# Screening crystals of space group Cmmm for electron mean free path at 300 K

Among 8 crystals of space group Cmmm, one with an electron mean free path at 300 K of 28.2 nm within 0.5 nm is sought. Candidates are calculated one after another using PBEsol in the unnamed plane-wave code. Values of Fermi velocity for the candidates, obtained in earlier calculations, are collected in the table below.

```
candidate,mean Fermi velocity (×10⁵ m/s)
TiMo,4.63
NbW,7.69
Nb3Au,4.66
CuAu3,10.73
RuW,4.72
Nb3Cu,4.33
TiNbMo2,3.95
Nb3Ag,4.49
```

In earlier work on crystals of space group Cmmm, crystals with a higher Fermi velocity were mostly found to have a longer electron mean free path at 300 K. The search uses this tendency to select candidates.

1. The search begins with RuW, whose electron mean free path at 300 K comes out as 11.5 nm.
2. The value lies below the target. The search therefore moves to CuAu3, with a higher Fermi velocity of 10.73 ×10⁵ m/s, and obtains 28.1 nm.

This crystal thus meets the target of 28.2 nm within the tolerance and ends the search after two runs.